It is to be found which of 8 crystals of space group C222_1 reaches a formation energy of -1.48 eV/atom to within 0.08 eV/atom. For this, MACE-MPA-0+D3(BJ) calculations in MACE are run on one candidate at a time. Below, the candidates are listed together with their mean nearest-neighbour distance, known from earlier calculations.

| candidate | mean nearest-neighbour distance (Å) |
|---|---|
| H2O | 1.077 |
| Na2ZnPbO4 | 2.059 |
| Na2ZnSiO4 | 1.843 |
| AlInBAs2P | 2.293 |
| Ga2InAs3 | 2.500 |
| Na2ZnSnO4 | 2.038 |
| SiO2 | 1.619 |
| Na2ZnGeO4 | 1.921 |

For crystals of space group C222_1, it is known from earlier results that a larger mean nearest-neighbour distance mostly goes with a higher formation energy. Candidates are chosen with this in mind.

1. A first calculation was made for Ga2InAs3, giving -0.26 eV/atom.
2. That is too high, so the next candidate should have a smaller mean nearest-neighbour distance: Na2ZnGeO4, with a mean nearest-neighbour distance of 1.921 Å. It gives -1.90 eV/atom.
3. A straight line through the last two results puts the target at a mean nearest-neighbour distance of about 2.069 Å. Of the remaining candidates, Na2ZnPbO4 comes nearest (2.059 Å), and it gave -1.45 eV/atom.

The target of -1.48 eV/atom is met by this crystal, so the search is ended here.